Adjustment of biaxial strain in its plane to reach a set film height for Sb2Te3 (single layer)

For Sb2Te3 (single layer), the biaxial strain in its plane giving a film height of 7.278 Å, to within 0.010 Å, was sought through a series of calculations with r2SCAN in the unnamed code. The runs were restricted to the following settings: -2, -1, 0, +1 and +2 %.

The first run, at 0 %, gave 7.374 Å.

The value lay above the target. Since a single run gave no direction, a second was made at +1 %, giving 7.304 Å.

The direction was right but the step too short, and a run further on, at +2 %, followed, giving 7.235 Å.

The search ended without a matching setting. Between +1 % and +2 %, which were adjacent, the results bracketed 7.278 Å without either lying within the tolerance. The nearest value, 7.304 Å, belonged to +1 %. A straight line through both results crossed 7.278 Å near +1.4 %.